**SiO2 (rutile): adjusting pressure to obtain a required density**

This brief records a search for the pressure that brings the density of SiO2 (rutile) to 4.27 g/cm³, to within 0.01 g/cm³, using PBEsol as implemented in SIESTA. The admissible settings are limited to 0, 4, 8 and 16 GPa.

Starting at 0 GPa, the value obtained is 4.21 g/cm³. At this stage the result is too low. It is known that pressure raises the density. The search therefore moves to 4 GPa, where the value is 4.27 g/cm³. The target is thereby reached within the tolerance, which ends the search after a total of two runs.